At which strain along [010] under uniaxial stress does TiO2 (Pnma) have a density of 3.954 g/cm³, within 0.005 g/cm³? Calculations with PBEsol in the unnamed plane-wave code provide the answer. The calculations can only be run at the following settings: -1.5, 0, +1.5 and +3 %.

Our first run is at 0 %. It gives 3.917 g/cm³.

As stretching a crystal usually lowers its density, and the present value is too low, the search moves towards -1.5 %. With this setting we obtain 3.951 g/cm³. This is within the tolerance of the target, so the search ends here.